Finding the share of Cu replaced by Ni that gives CuO (P4_2/mmc) a desired band gap

We ask at which share of Cu replaced by Ni the band gap of CuO (P4_2/mmc) reaches 2.01 eV, within 0.03 eV, and answer this with PBEsol+DMFT calculations in w2dynamics. We used structures that had previously been relaxed with r2SCAN. DMFT describes the paramagnet at 600 K. Runs are available at 0, 25, 50 and 100 % and at no other settings.

A first run at 0 % returns 2.28 eV. Because the first run was already at a limit of the range and came out too high, the remaining choices all fall on one side. 25 % was next in line and produced 2.06 eV.

The result moved toward the target without reaching it, so the next run goes further, to 50 %. It yields 1.99 eV. That result lies within the tolerance, and no further runs were needed. The search took three runs in total. An interpolation between the runs places a value of exactly 2.01 eV at roughly 42.9 %.